The aim is to find, among 8 crystals of space group Immm, one with a formation energy of -0.7906 eV/atom, give or take 0.0800 eV/atom. Candidates are calculated one by one with PBE+D3(BJ) in VASP. For every candidate, earlier calculations provide the volume per atom, listed below.

| candidate | volume per atom (Å³) |
|---|---|
| Sb2Te3 | 30.533 |
| Rb2CdI3Cl | 40.449 |
| IrP4 | 14.852 |
| TaGaF5 | 20.135 |
| Rb2CdICl3 | 36.045 |
| RuCl2O | 18.380 |
| CoP4 | 13.938 |
| TaInF5 | 19.759 |

Previous results for crystals of space group Immm point to a simple pattern. Where the volume per atom is larger, the formation energy is mostly lower, and the search follows that. The first candidate is IrP4, with a formation energy of 0.0456 eV/atom. The result is above the target. Moving to a larger volume per atom, we try TaGaF5 (20.135 Å³), which gives -2.1790 eV/atom. A straight line through the last two results puts the target at a volume per atom of about 16.838 Å³. Of the crystals left, RuCl2O comes nearest, at 18.380 Å³, and gives -0.8245 eV/atom. This is the crystal we were looking for, found after three runs.